The aim is to find the pressure at which the lattice parameter b of Ga2S3 (Cc) reaches 6.260 Å, to within 0.020 Å. This is determined from calculations with PET-MAD-S 1.6 in UPET 0.3.1. Calculations are available only at 0, 2, 4 and 8 GPa.

Starting at 0 GPa, the result is 6.459 Å.

At this stage the result is too high. It is known that pressure usually shortens the lattice parameters, so the search moved to 4 GPa, which gave 6.272 Å.

The result is within the tolerance, and no further runs are needed.